The aim is to find, among 9 crystals that contain zirconium, a crystal whose formation energy is -1.50 eV/atom within 0.10 eV/atom. Each candidate is calculated in turn with r2SCAN+rVV10 in the unnamed code. Each candidate's volume per atom is known from earlier calculations and appears in the following table.

| candidate | structure | volume per atom (Å³) |
|---|---|---|
| BaZrAl2O6 | R32 | 10.755 |
| La2ZrPbO6 | R32 | 17.207 |
| SrZrAl2O6 | R32 | 10.136 |
| Zr3O | P6_322 | 17.819 |
| CaZrAl2O6 | R32 | 9.746 |
| Zr3SiS8 | P-3m1 | 21.767 |
| ZrAl2PbO6 | R32 | 10.378 |
| ZrNi2Si2 | I4/mmm | 13.471 |
| ZrSi3S8 | P-3m1 | 19.532 |

Within crystals that contain zirconium, volume per atom and formation energy mostly rise together in earlier results, with a larger volume per atom giving a higher formation energy. This guides which candidate comes next. Calculated first, ZrAl2PbO6 gives a formation energy of -2.86 eV/atom. That lies below the target. Choosing a larger volume per atom leads to La2ZrPbO6, at 17.207 Å³, which gives -2.90 eV/atom. With La2ZrPbO6, the result moves away from the target despite its volume per atom. The rule of thumb is only a guide, and the search continues. Since the value is too low, Zr3SiS8 follows, with its larger volume per atom of 21.767 Å³. The result is -1.50 eV/atom. This crystal meets the target within the tolerance, which ends the search.